The runs below search 13 crystals of space group F-43m for one whose maximum zone-centre phonon frequency without LO shift is 333.60 cm⁻¹, allowing 6.00 cm⁻¹ either way. Each run covers one candidate and uses r2SCAN in GPAW 26.7.0. Each candidate's mean atomic mass was available from the start and is listed below.

```
candidate  mean atomic mass (u)
Li2InNi                    46.8
Li2CuPb                    71.2
Li2InCd                    60.3
Li2AlPd                    36.8
Cu2AgSb                    89.2
Li2MgCd                    37.6
Li2GaIr                    69.0
Li2GaRh                    46.6
LiInPtSn                  108.9
Li2AgSn                    60.1
LiCdPtSn                  108.3
Li2CdIr                    79.6
Li2CuSn                    49.0
```

Within crystals of space group F-43m, previous results show an opposite trend between the two properties: as the mean atomic mass increases, the maximum zone-centre phonon frequency without LO shift mostly decreases. The next candidate is chosen with this in mind.

1. The search begins with Cu2AgSb, which gives 118.94 cm⁻¹.
2. The last result is too low, so a crystal with a lower mean atomic mass is next: Li2AlPd, whose mean atomic mass is 36.8 u. It gives 432.86 cm⁻¹.
3. Drawing a straight line through the last two points gives a mean atomic mass of roughly 53.4 u for the target, and the nearest remaining candidate, Li2CuSn (49.0 u), yields 381.68 cm⁻¹.
4. A linear estimate from the last two results places the target near a mean atomic mass of 60.5 u. The closest remaining candidate is Li2InCd, at 60.3 u. It gives 313.79 cm⁻¹.
5. By a linear estimate from the last two results, the target corresponds to a mean atomic mass near 57.0 u. The closest remaining candidate is Li2AgSn (60.1 u), which yields 333.75 cm⁻¹.

This crystal fits the search, and no further candidates are needed.